At what biaxial strain in the (111) plane does the mean nearest-neighbour distance of SrCoO3 (cubic perovskite) reach 2.0546 Å, to within 0.0020 Å? We answer this with calculations using PBEsol in GPAW 26.7.0. We can carry out runs at -2, -1, 0, +1 and +2 % and at no other settings.

The first run, at 0 %, gives 2.0481 Å.
So far the value is too low. Physics gives a clear hint here: stretching a crystal usually moves its atoms apart. Following that hint, we move to +2 % and obtain 2.0610 Å.
The last two points, joined by a straight line, reach the target at about +1.0 %. At +1 %, the nearest setting, the result is 2.0543 Å.
The search is finished, since this value is close enough to 2.0546 Å. It took three runs.